Task: among 10 crystals that contain lithium, find one with a band gap of 1.75 eV (tolerance 0.05 eV). Method: PBE, in GPAW 26.7.0, one candidate per run. Structures: relaxed with PBEsol before these calculations.

Candidates and their known mean atomic mass:

```
candidate    structure  mean atomic mass (u)
BaLi2GeSe4       I-42m                    67
LiSbS3             R3c                    45
LiCoO2            R-3m                    24
LiSnNO          Pca2_1                    39
LiAl4Cu3O8          C2                    27
LiAgF2        P6_3/mmc                    38
LiTlNi2       P6_3/mmc                    82
Li12Au4SO11       Amm2                    39
LiSbTe2          P-3m1                    96
NaLiCl2           R-3m                    25
```

Trend for crystals that contain lithium from earlier results: higher mean atomic mass, mostly smaller band gap. The candidates are chosen accordingly.

The first candidate is LiSnNO. Its band gap: 1.57 eV. Too low. Next candidate, lower in mean atomic mass: LiAgF2 (38 u), with 1.73 eV. The target is 1.75 eV, and this crystal meets it. Total: two runs.